Among 14 crystals of space group P3m1 that contain carbon, one is sought whose elastic constant C13 equals 137 GPa within 7 GPa. The candidates are calculated one after the other with PET-OMat-S in UPET. For each candidate, the volume per atom has already been calculated. The values are as follows.

| candidate | volume per atom (Å³) |
|---|---|
| Si3GeSnC3 | 14.240 |
| Ta4WCN4 | 10.947 |
| VGaSnC | 17.288 |
| NbCrMo2C2 | 12.344 |
| HfNb2CN2 | 11.460 |
| NbW3CN3 | 10.647 |
| TaV2SiC2 | 11.433 |
| TaNbC | 14.134 |
| HfNbWC3 | 11.425 |
| Si2Ge3C | 18.591 |
| WMoSi2C4 | 11.663 |
| Ti2WSiC4 | 12.538 |
| Zr2NbCN2 | 11.981 |
| MoSnPbC | 21.615 |

The choice is guided by earlier results for crystals of space group P3m1 that contain carbon: where the volume per atom is larger, the elastic constant C13 mostly takes a smaller value.

The search begins with HfNbWC3. Its elastic constant C13 is calculated to be 190 GPa. To lower the result, the search moves to a larger volume per atom: Si3GeSnC3, with 14.240 Å³, gives 77 GPa. The last two results, joined by a straight line, point to a volume per atom of about 12.745 Å³. The nearest candidate left is Ti2WSiC4 (12.538 Å³), which gives 143 GPa. As this agrees with the target value of 137 GPa within the tolerance, this crystal is the one sought.